# Finding the pressure that gives TaBiSe2S2 (P3m1) the wanted volume per atom

The question is at which pressure the volume per atom of TaBiSe2S2 (P3m1) reaches 21.5 Å³, within 0.1 Å³. I answered it with PBE+D3(BJ) calculations in VASP. Runs are limited to 0, 1.5, 3 and 4.5 GPa, and no other settings are available.

At 0 GPa, the first calculation comes out at 22.4 Å³. The value so far is too high. Since pressure lowers the volume per atom, the next setting to try is 1.5 GPa, which gave 21.6 Å³. This one is inside the tolerance, which ends the search.